Calculations with r2SCAN in the unnamed code are used to search 12 crystals of space group Cm for one whose volume per atom comes to 26.15 Å³, allowing a deviation of 0.60 Å³, with one candidate calculated at a time. The search can draw on the mean atomic mass, known for every candidate and set out in the table below.

```
candidate	mean atomic mass (u)
AlGa3Bi2As2	100
Hf2TiVO8	49
Mg2Zn3CdO6	38
Nb2O5	38
Mg2SiGeSn2O10	34
Si5GeSn2	56
Si8Ge3Sn	47
Si5C7	19
Ga5InP6	54
In3Ag5S4	84
La5LuO9	68
Cd3TeSeS	96
```

Earlier results for crystals of space group Cm show that those with a higher mean atomic mass mostly have a larger volume per atom, and this trend guides the choice of candidates.

The search begins with Si5GeSn2, whose volume per atom comes out as 23.74 Å³.

With the value too low, the next choice is La5LuO9, which has a higher mean atomic mass of 68 u and gives 15.91 Å³.

Contrary to what the rule of thumb suggests, the value for La5LuO9 lies further from the target, and the mean atomic mass clearly does not account for everything. The search proceeds nonetheless. With the value too low, the next choice is AlGa3Bi2As2, which has a higher mean atomic mass of 100 u and gives 27.11 Å³.

From a straight line through the last two results, the target should correspond to a mean atomic mass of roughly 97 u, and the nearest remaining candidate, Cd3TeSeS with 96 u, gives 29.60 Å³.

With Cd3TeSeS, the result moves away from the target rather than towards it, indicating that the mean atomic mass is not the whole story. The search continues with the remaining candidates. Because the value exceeds the target, In3Ag5S4 is tried next, since its mean atomic mass of 84 u is lower. It returns 25.73 Å³.

This crystal is therefore the one that was sought, and the search ends here.